At which strain along [0001] under uniaxial stress does the mean nearest-neighbour distance of Li4ZnAg2Ge (R3m) come to 2.6417 Å, within 0.0020 Å? Calculations with PBEsol in VASP answer this. Keep in mind that calculations are possible at -0.75, 0, +0.75 and +1.5 % only.

We start at +0.75 % and obtain 2.6555 Å.
So far the result is too high, and it is known that stretching a crystal usually moves its atoms apart. The search therefore continues with -0.75 % and obtains 2.6266 Å.
Taking a straight line through the last two points, the target falls at about +0.03 %. Running at the nearest setting, 0 %, gives 2.6430 Å.
That is close enough to 2.6417 Å to lie within the tolerance, so the search stops after three runs.